### Tuning the mean nearest-neighbour distance of Pt2SiGe (Pmn2_1) by pressure

The question is which pressure brings the mean nearest-neighbour distance of Pt2SiGe (Pmn2_1) to 2.44 Å, within 0.01 Å. It is answered with PBE in VASP 6.6.1. Values are available at 0, 5, 10 and 20 GPa. Other settings have no entries.

The first run, at 5 GPa, gives 2.47 Å. Because pressure usually brings the atoms closer together, a value that is too high calls for a move to 10 GPa. The run with 10 GPa gives 2.46 Å. A linear estimate from the last two runs gives about 20.0 GPa. We run at the nearest setting, 20 GPa, and get 2.44 Å. That is within the tolerance. In total the search took three runs.